The aim is to identify the biaxial strain in the (001) plane for which the minimum optical phonon frequency of ZrHfN2 (P4/mmm) equals 165 cm⁻¹ to within 1 cm⁻¹. This is addressed by calculations with the unnamed plane-wave code at the PBEsol level. The settings accessible to the calculations are restricted to 0, +1, +2 and +3 %.

A first run at 0 % gives 176 cm⁻¹. A value that was too high was obtained at the extreme setting used first, so that only one side of the range was left to be searched. The calculation with +1 % gave 173 cm⁻¹. A linear estimate from the last two runs places the target at about +3.7 %. The calculation is therefore performed at +3 %, the closest available setting, and yields 165 cm⁻¹. The target value, 165 cm⁻¹, is thus reached within the tolerance, and the search was stopped.